Finding the strain along [111] under uniaxial stress at which SrS (rock salt) reaches the wanted volume per atom

The task is to find the strain along [111] under uniaxial stress at which SrS (rock salt) has a volume per atom of 27.07 Å³, within 0.02 Å³. I use PET-MAD-S 1.6+D3(BJ) calculations in UPET 0.3.1 for it. I can run the calculations at -1.2, 0, +1.2 and +2.4 % and at no other settings.

My first run is at 0 %. It gives 27.21 Å³. So far the value comes out too high. I choose -1.2 % next because stretching a crystal usually gives it more volume, and it gives 27.07 Å³. This lies within the tolerance, so I stop the search.